Determination of the strain along [1-100] under uniaxial stress at which Sr3Ta2O8 (R-3m) attains a given transverse strain

The transverse strain of Sr3Ta2O8 (R-3m) is to be brought to 0.60 %, with a tolerance of 0.05 %, by varying the strain along [1-100] under uniaxial stress. All values are obtained from MACE-MPA-0 calculations in MACE. Calculations can be carried out at the following settings only: -2, -1, +1 and +2 %.

A starting value of -0.16 % is obtained at +1 %. The next setting is fixed by the observation that a crystal that is stretched in one direction usually shrinks across it. As the present value is too low, the run is made at -1 %. It gives 0.31 %. A straight-line estimate from the last two runs gives approximately -2.2 %. The nearest possible setting, -2 %, is taken, and a value of 0.58 % results. Since this lies within the tolerance, no further run is needed.

The table below lists the runs described above, in the order in which they were performed.

```
strain (%)  transverse strain (%)
1                           -0.16
-1                           0.31
-2                           0.58
```